Using PBEsol in VASP, we looked for the share of Ta replaced by Nb at which the mean nearest-neighbour distance of TaVN2 (P-6) equals 1.9729 Å to within 0.0004 Å. The calculations can only be carried out at 0, 33.3, 66.7 and 100 %, so the answer has to come from among these settings.

At 66.7 %, the first calculation yields 1.9698 Å. Since the value is too low and one point alone gives no direction, we try 100 % next, which yields 1.9668 Å.

The linear estimate from the last two runs is about 32 %. The closest setting we can use is 33.3 %, which yields 1.9729 Å. With that, the result sits within the tolerance of the target, and the search closes after three runs.